How to tune the mean nearest-neighbour distance of TaS2 (single layer) through the share of S replaced by Se

Our goal is a mean nearest-neighbour distance of 2.61 Å for TaS2 (single layer), within 0.01 Å, and the setting we can change is the share of S replaced by Se. We find it by running PBE calculations in Quantum ESPRESSO 7.5. Before we look for an answer, keep in mind that calculations can only be run at a fixed set of settings, namely 0, 16.7, 50, 83.3 and 100 %.

As a starting point we choose 16.7 %, and the calculation gives 2.49 Å. The value is below the target. With only one result, we do not yet know which direction raises it, so we try 83.3 % next and get 2.55 Å.

We are closer now, though not yet there. Continuing the same way to 100 % gives 2.61 Å. We have reached 2.61 Å within the tolerance, and the search ends here.